## Finding the biaxial strain in the (001) plane at which Rb2InCuCl6 (Fm-3m) reaches a target strain normal to the plane

Problem: for Rb2InCuCl6 (Fm-3m), which biaxial strain in the (001) plane brings the strain normal to the plane to 3.4 % within 0.3 %? Each trial is an r2SCAN calculation in VASP 6.6.1. The available settings are limited to -2.4, -1.2, +1.2 and +2.4 %.

The first run, at +2.4 %, gives -2.8 %. The value is too low. We know that a crystal that is stretched in a plane usually gets thinner across it, so -1.2 % is the setting to try, and it yields 1.8 %. A straight line through the last two runs reaches the target at about -2.5 %. The nearest available setting is -2.4 %, which gives 3.4 %. Close enough to 3.4 %, within the tolerance. Done.